# Finding the share of In replaced by Al that gives GaIn5Se6 (single layer) a wanted formation energy

We want to find the share of In replaced by Al at which GaIn5Se6 (single layer) attains a formation energy of −0.642 eV/atom, to within 0.008 eV/atom. This is done with a series of calculations using PBEsol in GPAW 26.7.0. A run is possible at each of 0, 40, 60, 80 and 100 %, and these are the only settings we can use.

The search opens with a run at 80 %, and the result is −0.617 eV/atom.

So far the value is above the target. To learn which way to go, we make a second run at 40 %, and it returns −0.555 eV/atom.

A straight line through the last two runs reaches the target at about 96 %. The nearest available setting is 100 %, and there the result is −0.645 eV/atom.

The result is close enough to the target value of −0.642 eV/atom to fall within the tolerance, and the search is complete after three runs.